# Finding the biaxial strain in the (111) plane that gives CaO (rock salt) a chosen volume per atom

Using LDA in Quantum ESPRESSO 7.5, I searched for the biaxial strain in the (111) plane at which CaO (rock salt) has a volume per atom of 13.05 Å³, with a tolerance of 0.03 Å³. For this part of the report, the only settings that could be modelled were -1.6, -0.8, 0, +0.8 and +1.6 %.

At +0.8 %, the first calculation gives 13.21 Å³.

It is known that stretching a crystal usually gives it more volume. As the result up to this point was too high, this pointed towards -0.8 %, which gave 12.92 Å³.

A straight line through the last two runs reaches the target at about -0.08 %. The nearest available setting is 0 %, which gives 13.07 Å³.

This is within the tolerance, so the search ended here.